Determination of the pressure at which HfNb2N3 (P2/m) attains a target lattice parameter c

Calculations with PET-OMat-S in UPET 0.3.1 were used to establish the pressure at which HfNb2N3 (P2/m) attained a lattice parameter c of 7.59 Å, with a tolerance of 0.01 Å. The grid of settings comprised 0, 5, 10 and 15 GPa only.

The search began at 0 GPa, where the value was 7.72 Å. Because pressure usually shortens the lattice parameters, and the result up to that point was too high, 5 GPa was chosen next. It gave 7.67 Å.

The straight line through the previous two runs crossed the target at about 13.0 GPa. At 15 GPa, the setting nearest to this, the value was 7.59 Å. This was within the tolerance, and the search ended.